Among 14 films that contain gallium, we look for a surface energy of 0.508 J/m², within 0.040 J/m². Calculations with PBE in VASP 6.6.1 test the candidates one after another. Each candidate has a known mean nearest-neighbour distance. These values come from earlier calculations and are listed below.

| candidate | crystal structure | film | mean nearest-neighbour distance (Å) |
|---|---|---|---|
| AlGaInAs3(11-20) | P3m1 | 10.4 Å | 2.502 |
| AlGaIn2N4(11-20) | P3m1 | 5.1 Å | 1.937 |
| Al3GaSb2P2(11-20) | R3m | 10.4 Å | 2.479 |
| AlGaO3(0001) | R-3 | 17.9 Å | 1.885 |
| ScGaN2(11-20) | P3m1 | 10.2 Å | 1.966 |
| GaAuTeS(11-20) | R3m | 4.3 Å | 2.395 |
| GaInSbAs(010) | Pmm2 | 6.6 Å | 2.655 |
| GaN(001) | rock salt | 12.8 Å | 2.118 |
| Al3Ga2Sb5(11-20) | R3m | 4.4 Å | 2.645 |
| Al2GaInN4(11-20) | P3m1 | 4.9 Å | 1.891 |
| GaSb(110) | zinc blende | 13.2 Å | 2.681 |
| Zn2GaNi3(110) | P4/mmm | 7.9 Å | 2.453 |
| AlGaIn2Sb4(11-20) | R3m | 11.4 Å | 2.746 |
| AlGa2As2P(11-20) | P3m1 | 8.0 Å | 2.411 |

The choice is guided by earlier results. In films that contain gallium, a larger mean nearest-neighbour distance mostly comes with a lower surface energy.

First up: GaInSbAs(010), with a surface energy of 0.444 J/m². The value is below the target. Next is Al3Ga2Sb5(11-20), with a smaller mean nearest-neighbour distance of 2.645 Å. It gives 0.408 J/m². For Al3Ga2Sb5(11-20), the value went the wrong way. So mean nearest-neighbour distance alone does not decide the result. We continue. Since the value is too low, AlGaInAs3(11-20) is chosen for its smaller mean nearest-neighbour distance of 2.502 Å. Its result is 0.520 J/m². It meets the tolerance. This crystal is the answer, found after three runs.